## HfTi2CrN4 (P2/m): solving for the biaxial strain in the (001) plane that yields a given volume per atom

This search looks for the biaxial strain in the (001) plane that brings the volume per atom of HfTi2CrN4 (P2/m) to 9.41 Å³ within 0.01 Å³, using VASP 6.6.1 with LDA. The settings available for a run are -0.8, 0, +0.8 and +1.6 %, and nothing in between.

Running at +0.8 % first, we obtain 9.49 Å³. Running -0.8 % next gives 9.31 Å³. This setting was chosen because the value was too high and stretching a crystal usually gives it more volume. A straight line through the last two runs reaches the target at about +0.09 %. The nearest available setting is 0 %, which gives 9.40 Å³. That is close enough to 9.41 Å³, and the search ends after three runs.